Which of these 10 crystals that contain nitrogen has a shear modulus of 100.72 GPa, within 3.00 GPa? We calculate the shear modulus one candidate at a time, using MACE-MPA-0 in MACE.

The table lists the formation energy for each candidate, from earlier calculations.

| candidate | formation energy (eV/atom) |
|---|---|
| Hf2SiN4 (Imma) | -1.240 |
| Ga5AsP2N2 (Cm) | -0.246 |
| Mn2NCl (P-4m2) | -0.294 |
| ZrNb2CN2 (P-3m1) | -1.092 |
| Sc5Al2N7 (I-4m2) | -1.537 |
| TiNbVN3 (C2/m) | -1.230 |
| GaIn3SbN3 (Pmm2) | 0.089 |
| ScAl3Ga2N6 (Cm) | -1.173 |
| HfTi2CN2 (P3m1) | -1.508 |
| ZrTiMoN3 (I4mm) | -1.247 |

Earlier results on crystals that contain nitrogen are used here. In that group, the shear modulus is mostly lower where the formation energy is higher.

We start with Mn2NCl. Result: 20.80 GPa. The result is below target. We move to a lower formation energy and pick ZrTiMoN3 (-1.247 eV/atom). Result: 101.81 GPa. This is the crystal in question, and the search is done.